# Si2N2O (Cmc2_1): finding the biaxial strain in the (010) plane that gives the wanted band gap

The task: find the biaxial strain in the (010) plane at which Si2N2O (Cmc2_1) has a band gap of 5.12 eV, within 0.03 eV. We use PBEsol in the unnamed code for each run. Keep the available settings in mind. They are -3, -2, -1 and 0 %, and nothing in between.

The first run, at 0 %, gives 4.94 eV. The first run sat at one end of the settings, and the value was too low. There is nowhere to go but the other way. So the next run uses -2 %, which gives 5.28 eV.

Draw a straight line through the last two results. It hits the target near -1.1 %. We run at -1 %, the closest setting we have, and get 5.11 eV. That falls within the tolerance. We are done after three runs.